### A target elastic constant C33 among crystals of three elements

Calculations with PBEsol in VASP are used to find which of 12 crystals of three elements has an elastic constant C33 of 293 GPa. Candidates are taken one by one, and a deviation of up to 9 GPa is accepted.

The volume per atom of each candidate is known from earlier calculations:

```
candidate  structure  volume per atom (Å³)
YScP2         P4/mmm                20.169
Sn2SeS3         R-3m                23.949
Al3GaSb4       I-42m                29.165
CdPb3S4         R-3m                24.098
AuIrS2          R-3m                18.887
LaAuSb2       P4/nmm                25.281
Mg4ZnO5         I4/m                 9.412
CsZnAs         P-6m2                29.790
Al3Ni2Rh      P4/mmm                12.238
NaCu3O2         R-3m                14.303
RbLaSe2         R-3m                33.025
MgHg2Te3       I-4m2                34.194
```

Earlier results for crystals of three elements show that those with a larger volume per atom mostly have a lower elastic constant C33. This guides the choice of the next candidate.

Sn2SeS3 is calculated first. The result is 86 GPa. That is too low, so the next candidate has a smaller volume per atom: Mg4ZnO5, with 9.412 Å³. It gives 289 GPa. That matches the target of 293 GPa, so this is the crystal sought. The search stops here.